Target: an elastic constant C11 of 321.8 GPa, within 10.0 GPa. Candidates: 11 crystals with the zinc-blende structure. Method: PET-OMAD-S in UPET, one candidate per run.

Values of mean nearest-neighbour distance for each candidate, from earlier calculations, are listed below.

```
candidate  mean nearest-neighbour distance (Å)
WC                                      2.0198
InN                                     2.1610
MgSe                                    2.5706
SiC                                     1.8870
PbTe                                    3.1158
CdS                                     2.5236
InSb                                    2.8219
InAs                                    2.6383
InP                                     2.5462
BeTe                                    2.4314
ZnSe                                    2.4404
```

In earlier results for crystals with the zinc-blende structure, mean nearest-neighbour distance and elastic constant C11 mostly change in opposite directions. Candidates are chosen accordingly.

1. For CdS, the first candidate, the calculated elastic constant C11 is 72.1 GPa.
2. The result falls short of the target. The next candidate has a smaller mean nearest-neighbour distance: SiC (1.8870 Å), which gives 368.2 GPa.
3. From a straight line through the two most recent results, the target lies at a mean nearest-neighbour distance of about 1.9868 Å. The next run is therefore WC (mean nearest-neighbour distance 2.0198 Å), giving 315.0 GPa.

This crystal is the one sought, and the search ends.